At which biaxial strain in the (0001) plane does the mean nearest-neighbour distance of CsLaS2 (R-3m) reach 3.075 Å, within 0.002 Å? Calculations with PET-OMAD-S in UPET 0.3.1 answer this. Keep in mind that the crystal can be computed at 0, +1, +2 and +3 % only.

Starting at +3 %, we obtain 3.082 Å.

It is known that stretching a crystal usually moves its atoms apart. Since the value so far is too high, this points the search toward +2 %, and that setting gives 3.070 Å. Between the neighbouring settings +2 % and +3 % the result passes the target of 3.075 Å, but neither of them lands within the tolerance. Of the two, +2 % comes closest, giving 3.070 Å. Drawing a straight line between the two results, the target would be reached at about +2.4 %.